Goal: find which of 9 crystals of space group Cm has a minimum direct gap of 4.05 eV, within 0.20 eV. We calculate the minimum direct gap one candidate at a time with G0W0@PBE in VASP 6.6.1. We take structures that were relaxed beforehand with PBE, not with the method of these calculations. Each candidate comes with a known mean atomic mass, as follows:

| candidate | mean atomic mass (u) |
|---|---|
| In2SiGeO7 | 40.2 |
| Tl3AsSe2S | 125.4 |
| AlGa3As2P2 | 56.0 |
| GaAlN2 | 31.2 |
| Y2HfTiO7 | 46.9 |
| GaIn2BN4 | 45.8 |
| Sc2SiGeO7 | 27.5 |
| Al2SiGeO7 | 24.2 |
| Sc2AlGaO6 | 28.3 |

Earlier results for crystals of space group Cm show that those with a higher mean atomic mass mostly have a smaller minimum direct gap. This guides the choice of candidates.

We start with Al2SiGeO7 and get 6.22 eV.

We need a lower value and turn to AlGa3As2P2, with a higher mean atomic mass of 56.0 u. It returns 1.85 eV.

Linear estimate: a mean atomic mass of about 40.0 u. Nearest remaining candidate: In2SiGeO7 (40.2 u). Result: 4.00 eV.

That matches 4.05 eV, and the search ends with this crystal after three runs.